Among 9 crystals that contain titanium, we look for one with a net spin moment per atom of 0.496 μB ± 0.010 μB. Candidates are calculated one by one with TPSS in VASP 6.6.1.

Earlier calculations give the mean nearest-neighbour distance of each candidate:

```
candidate           mean nearest-neighbour distance (Å)
TiCu3 (Cu3Au type)                                2.646
TiNbCrN3 (Imm2)                                   2.092
TiAu (CsCl type)                                  2.816
TiAg3 (Cu3Au type)                                2.911
TiTaCN (P-6m2)                                    2.203
TiCoNiIr (Pmmm)                                   2.600
TiNbVN3 (Imm2)                                    2.102
SrTi3O6 (R32)                                     2.020
HfTiTaNbO8 (Cmm2)                                 2.025
```

In earlier results on crystals that contain titanium, the net spin moment per atom was mostly larger for those with a larger mean nearest-neighbour distance. This trend guides the choice.

TiTaCN is calculated first and gives 0.058 μB. Since the value falls short of the target, we pick TiAg3, with a larger mean nearest-neighbour distance of 2.911 Å. Its result is 0.537 μB. The last two results, joined by a straight line, point to a mean nearest-neighbour distance of roughly 2.850 Å. Among those left, TiAu is closest at 2.816 Å, and its result is 0.500 μB. With this result, the crystal fits the target of 0.496 μB, and no further candidates are needed. The search took three runs.